Which of 9 crystals that contain nitrogen has a minimum direct gap of 2.8 eV, within 0.1 eV? We calculate the minimum direct gap for one candidate at a time with HSE06@PBE in GPAW. The geometries were taken from an earlier relaxation carried out with LDA.

Below we list the mean atomic mass, which is already available for all candidates.

```
candidate   structure  mean atomic mass (u)
Hf5SiN8           I-4                    74
Ga3AlN4         P-43m                    37
YAlGa2N4           Pm                    39
Al2Ga3InN6         Cm                    38
AlBN2            P3m1                    16
Al5InN6            R3                    28
Mg2SiGeN4        P2_1                    26
Hf2GeN4        P2_1/m                    69
AlBN2           P-4m2                    16
```

Earlier results for crystals that contain nitrogen show that those with a higher mean atomic mass mostly have a smaller minimum direct gap, which helps guide the choice here. Starting with Mg2SiGeN4, the calculation gives 5.2 eV. That is too high, so we turn to a crystal with a higher mean atomic mass: Hf2GeN4, whose mean atomic mass is 69 u. It gives 2.8 eV. This crystal fits the target of 2.8 eV, which ends the search.